Using PBE in VASP 6.6.1, we look for the share of Sn replaced by Ge that brings the mean nearest-neighbour distance of Sn (diamond) to 2.80 Å, within 0.02 Å. Calculations are available at 0, 12.5, 62.5, 87.5 and 100 % and at no other settings.

We start at 0 %. This gives 2.88 Å. The first run was made at an extreme setting, and the result was above the target. This leaves settings on one side only. We therefore try 12.5 % next and obtain 2.79 Å. Since this is close enough to 2.80 Å, the search is complete. For exactly 2.80 Å, interpolation between the runs gives a setting of about 11.1 %.